Among 14 films with (100) faces, one was sought with an electron affinity of 3.2 eV, within 0.1 eV. The PBEsol calculations, run in GPAW 26.7.0, took one candidate at a time.

Previous calculations supplied the starting point, namely the band gap of each candidate, listed here.

```
candidate        crystal structure             film  band gap (eV)
Cd5SeS4(100)                  Imm2            6.2 Å          1.668
Na2CdSnTe4(100)              I-42m           12.3 Å          0.809
YAlO3(100)                    Pnma           10.7 Å          3.583
TaBiTe4(100)                Pmn2_1            7.8 Å          0.487
Cd2Pb3Te5(100)                C2/m           12.8 Å          0.651
MgSiO3(100)                   C2/m           18.5 Å          4.494
MgZn2O3(100)                Cmc2_1            9.7 Å          1.892
BaSrHfTiO6(100)                I-4           11.4 Å          2.860
NaAgO2(100)                   C2/m            5.6 Å          0.806
GaIn2As3(100)                 Imm2            6.3 Å          0.321
Cd3Te2Se(100)                 Imm2            9.0 Å          1.407
YAgTe2(100)                P-42_1m           17.3 Å          0.631
LiAgSe(100)                   P2_1            4.1 Å          1.324
Si5Ge(100)                    Imm2  3.9 Å, H-capped          1.992
```

This rule held for films with (100) faces in earlier results: those with a larger band gap mostly had a smaller electron affinity. It shaped the order of the search. The calculation for Cd3Te2Se(100), the first candidate, gave 4.0 eV. The value was too high, pointing to a larger band gap. The next candidate, BaSrHfTiO6(100) with 2.860 eV, gave 3.2 eV. That was close enough to 3.2 eV, so this crystal was the one the search had been looking for. It took two runs.